## Search of crystals that contain iodine for a wanted electronic permittivity

To find a crystal among 17 crystals that contain iodine with an electronic permittivity of 6.4 (within 0.2), I calculated candidates one at a time using PBE+D3(BJ) in VASP.

From earlier calculations, the band gap of each candidate is already known:

| candidate | band gap (eV) |
|---|---|
| ZrHf3P4I4 (P3m1) | 1.452 |
| BiIO (P4/nmm) | 1.602 |
| GaSbI3Cl3 (P3) | 1.713 |
| BiSbI3Cl3 (P3) | 2.176 |
| SnI2 (CdI2 type) | 1.680 |
| ZnCdI2Br2 (Pmm2) | 1.942 |
| CdI2 (P6_3mc) | 2.158 |
| Sb2IBrO2 (P4mm) | 1.235 |
| LaYI2O2 (Imma) | 3.540 |
| BiI3 (P-31m) | 2.182 |
| LuIO (P4/nmm) | 3.241 |
| NaI (rock salt) | 3.801 |
| AuI (P4_2/ncm) | 1.311 |
| YIO (P4/nmm) | 3.413 |
| ZrHfI4Cl4 (P2) | 1.913 |
| Be2PI (P3m1) | 1.534 |
| LaYI6 (R3) | 2.719 |

Going by earlier results for crystals that contain iodine, those with a larger band gap mostly have a lower electronic permittivity. This guides which one to try. I began with NaI and got an electronic permittivity of 3.5. The value falls short, so the choice falls on LaYI6, which has a smaller band gap of 2.719 eV. It gives 4.4. Since the result is below the target, I picked ZrHfI4Cl4, with a smaller band gap of 1.913 eV, and got 4.3. That moved away from the target for ZrHfI4Cl4, so the rule based on band gap clearly has limits. With the last result too low, Sb2IBrO2 follows (band gap 1.235 eV, which is smaller), and it gives 8.3. A straight line through the last two results puts the target at a band gap of about 1.557 eV. Of those left, Be2PI comes nearest (1.534 eV), and it gives 6.5. This crystal matches 6.4 within tolerance, which ends the search.